This search aims to find which of 12 crystals that contain tungsten reaches a maximum instantaneous d-shell moment of 2.12 μB, to within 0.02 μB. The calculations use PBEsol+DMFT in w2dynamics 1.1.5 on the bands of Quantum ESPRESSO 7.5, one crystal after another. Before these calculations, the crystal structures had been relaxed with a different method, PBEsol. The DMFT results are for the paramagnetic state at 600 K.

The table below gathers the maximum lasting d-shell moment of each candidate, taken from earlier calculations.

| candidate | max. lasting moment of a d shell (μB) |
|---|---|
| Cr3Pt2W3 (R32) | 0.7 |
| CrPt2W5 (P-4m2) | 0.9 |
| Cr2PtW (Ama2) | 0.7 |
| CoW (R-3m) | 0.3 |
| V3W (P4/mmm) | 0.4 |
| ZrWMoN3 (Imm2) | 0.2 |
| W3MoN4 (P3m1) | 0.1 |
| TiAl5AgW2 (Fmm2) | 0.2 |
| RuWN2 (P3m1) | 0.1 |
| VWO4 (Pmn2_1) | 1.4 |
| WMoN2 (P3m1) | 0.1 |
| WMo (CsCl type) | 0.1 |

Among crystals that contain tungsten, the maximum lasting d-shell moment and the maximum instantaneous d-shell moment tend to rise together in earlier results, so a larger maximum lasting d-shell moment points to a larger maximum instantaneous d-shell moment. This helps decide where to look. First in line is ZrWMoN3, with a calculated maximum instantaneous d-shell moment of 1.69 μB. The value lies below the target. A larger maximum lasting d-shell moment is needed, and CrPt2W5, with 0.9 μB, gives 2.18 μB. That is too high, so the next candidate should have a smaller maximum lasting d-shell moment: Cr3Pt2W3, with 0.7 μB. It gives 2.12 μB. This is within the tolerance of the target value, so this crystal is the answer.